The band gap of crystals that contain magnesium and the search for a target value

We look among 9 crystals that contain magnesium for one with a band gap of 3.4 eV, within 0.2 eV. The band gap is calculated with rVV10 in Quantum ESPRESSO, one candidate after another. The table below lists the mean nearest-neighbour distance of each candidate, as known from earlier calculations.

```
candidate     structure  mean nearest-neighbour distance (Å)
Mg2Ni      antifluorite                                2.659
MgS              P6_3mc                                2.461
CaMgC2O6            R-3                                1.487
MgCl2         CdI2 type                                2.523
LaMg          CsCl type                                3.429
KMg2Ga            F-43m                                3.258
MgSnS2           P4/nmm                                2.623
MgO           rock salt                                2.126
MgS         zinc blende                                2.462
```

We know from earlier results that, within crystals that contain magnesium, a larger mean nearest-neighbour distance usually comes with a smaller band gap, and we let this guide the choice.

For MgSnS2, the first candidate, the calculation yields 0.6 eV. Since the value is too low, we choose MgO, which has a smaller mean nearest-neighbour distance of 2.126 Å. The calculation yields 4.5 eV. A straight line through the last two results puts the target at a mean nearest-neighbour distance of about 2.266 Å. Of the candidates left, MgS (P6_3mc) comes nearest, at 2.461 Å, and it gives 3.3 eV. This crystal therefore meets the target of 3.4 eV within the tolerance, and the search ends after three runs.